At which strain along [010] under uniaxial stress does the volume per atom of Y4AsClO4 (P2/m) come to 17.348 Å³, within 0.008 Å³? We answer this with PBE calculations in GPAW 26.7.0. Runs are available at -1, -0.5, 0, +0.5 and +1 % and at no other setting.

Our first run uses +1 % and returns 17.421 Å³. The value so far is too high. Since stretching a crystal usually gives it more volume, the search moves to +0.5 %, which gives 17.383 Å³.

The last two runs define a straight line that hits the target at about +0.04 %. We calculate at the nearest available setting, 0 %, which gives 17.344 Å³. This is within the tolerance, so the search ends.